This search targets a Young's modulus of 142.5 GPa (within 5.0 GPa) among 9 crystals of space group I4/m. I calculate candidates one by one with SevenNet-l3i5 in SevenNet 0.13.0.

I start from the mean nearest-neighbour distance values of the candidates, known from earlier calculations and collected in the following table.

| candidate | mean nearest-neighbour distance (Å) |
|---|---|
| Ti5Se4 | 2.58 |
| Pd4W | 2.72 |
| Nb4VN5 | 2.12 |
| HfNbPb2O6 | 2.19 |
| CdSn4Se5 | 2.92 |
| Hf5Se4 | 2.76 |
| Zr5Se4 | 2.77 |
| Hf4CrN5 | 2.24 |
| Mg4VO5 | 2.12 |

Among crystals of space group I4/m, a larger mean nearest-neighbour distance has mostly gone with a lower Young's modulus in earlier results, and I rely on this to choose among the candidates.

For the first candidate, CdSn4Se5, the calculation gives 54.3 GPa.

The value lies below the target, so I select Ti5Se4, with a smaller mean nearest-neighbour distance of 2.58 Å. I find 90.0 GPa.

Too low. A crystal with a smaller mean nearest-neighbour distance comes next, namely Hf4CrN5 at 2.24 Å, which gives 207.3 GPa.

I conclude the search after three runs without finding the wanted crystal. The search rule, together with the computed values, places the required mean nearest-neighbour distance between 2.24 Å and 2.58 Å, and none of the candidates not yet tried lies there. Of all results, the value for Ti5Se4, 90.0 GPa, came closest.